Among 12 films with (010) faces, a crystal with an ionisation energy of 8.47 eV, within 0.07 eV, was sought. Candidates were calculated one after another using HSE06@PBE in GPAW 26.7.0. These calculations started from structures that had already been relaxed with PBE.

The following values of band gap, one per candidate, came from earlier calculations.

```
candidate       crystal structure              film  band gap (eV)
Ga3AsP2(010)                 Imm2            11.8 Å            1.7
Al2GaAsP2(010)               Imm2             5.9 Å            1.0
Al2GaAs2P(010)               Imm2             6.0 Å            1.1
ZnSb(010)                    Pbca            11.7 Å            0.8
AlGa2As3(010)                Imm2            12.2 Å            1.6
Al2SbP(010)                    Cm            10.4 Å            1.3
LuTaO4(010)                  C2/c            16.3 Å            5.4
Zn2SeS(010)                Pmc2_1             6.8 Å            2.8
Si7Ge(010)                   Cmm2  14.2 Å, H-capped            1.1
GaAlN2(010)                Pmc2_1            11.0 Å            3.3
AlGa2InP4(010)                 Cm             9.9 Å            2.2
AlGaInP3(010)                  Cm             4.0 Å            2.8
```

Earlier results for films with (010) faces showed that those with a larger band gap mostly had a higher ionisation energy. This guided the choice of candidates.

The first calculation, for Al2GaAs2P(010), gave 5.77 eV. The result was below the target, so the next candidate had a larger band gap. This was LuTaO4(010) (5.4 eV), which gave 8.46 eV. The search ended with LuTaO4(010), which gave 8.46 eV and met the target of 8.47 eV.